We seek the biaxial strain in the (010) plane at which Al3In3As4P2 (Cm) has a band gap of 1.164 eV (tolerance 0.020 eV). The band gap is calculated with PBEsol+D3, using SIESTA. Before these calculations, the structures were relaxed with PBEsol. We may carry out runs at -0.8, 0, +0.8 and +1.6 % and at no intermediate or additional settings.

Run 1 at +1.6 %: 0.742 eV. Since the first run was already at an end of the range and came out too low, all remaining settings lie on one side. +0.8 % is next and gives 0.895 eV. A linear estimate from the last two runs puts the target near −0.61 %. We take the closest setting, −0.8 %, and obtain 1.177 eV. That is close enough to the target, so we stop here.